I wanted to find the pressure at which the minimum direct gap of Al3GaSb4 (P-43m) reaches 0.68 eV, within 0.02 eV, using PBE calculations in GPAW. I can only run calculations at the following settings: 0, 1.5, 3 and 6 GPa.

Starting point: 0 GPa, result 0.65 eV.

Because the first result was too low at the extreme setting, only one side of the range is left to search. I took 3 GPa next and obtained 0.77 eV.

Since 0 GPa and 3 GPa bracket the target, I tried 1.5 GPa, between them, and got 0.73 eV.

This search stops without a setting that meets the tolerance. The target of 0.68 eV falls between the results of the adjacent settings 0 GPa and 1.5 GPa, and neither is close enough. The best available is 0 GPa, which gave 0.65 eV. A linear estimate between them places the target at about 0.6 GPa.